### Setting the lattice thermal conductivity at 300 K of InGaZnO4 (R3m) by varying the pressure

Sought: the pressure that brings the lattice thermal conductivity at 300 K of InGaZnO4 (R3m) to 24.1 W/(m K), within 0.2 W/(m K). Each run uses r2SCAN in the unnamed code. The choice is limited to 0, 2.5, 5 and 10 GPa, since calculations are possible at these settings and at no others.

Starting at 5 GPa, the result is 25.4 W/(m K).
That lies above the target. To find the direction, a second run is made at 2.5 GPa, and it gives 24.1 W/(m K).
This is within the tolerance. The search is complete after two runs.